I looked for a crystal among 13 crystals of space group P-43m that contain selenium with an effective hole mass of 0.12 mₑ, within 0.01 mₑ, calculating the effective hole mass for one candidate at a time with PBEsol in VASP 6.6.1. The band gap of each candidate is known from earlier calculations and is listed below.

```
candidate   band gap (eV)
Be4TeSe3            1.857
Cd4Te3Se            0.504
Mg3CdSe4            1.931
Cd4SeS3             0.841
Zn4Te3Se            1.022
Mg4TeSe3            2.016
Zn4TeSe3            0.995
ZnCd3Se4            0.615
Mg3HgSe4            1.327
Cd4TeSe3            0.408
Zn4SeS3             1.788
Mg3ZnSe4            2.081
Na3CaLaSe4          2.455
```

In earlier results for crystals of space group P-43m that contain selenium, the ones whose band gap is larger mostly have an effective hole mass that is larger. This trend, which I apply only within crystals of space group P-43m that contain selenium, guided the choice.

Starting with Zn4SeS3, I obtain 0.32 mₑ. Since the result exceeds the target, the next candidate has a smaller band gap. I took Mg3HgSe4 (1.327 eV) and obtained 0.35 mₑ. The result for Mg3HgSe4 moved away from the target, contrary to the rule of thumb, so the band gap is clearly not the only factor. I continued the search from here. To bring the result down, I turned to Cd4SeS3, which has a smaller band gap of 0.841 eV. Its result is 0.23 mₑ. To bring the result down, I turned to Cd4Te3Se, which has a smaller band gap of 0.504 eV. Its result is 0.12 mₑ. The search therefore ends here, with this crystal as the one sought.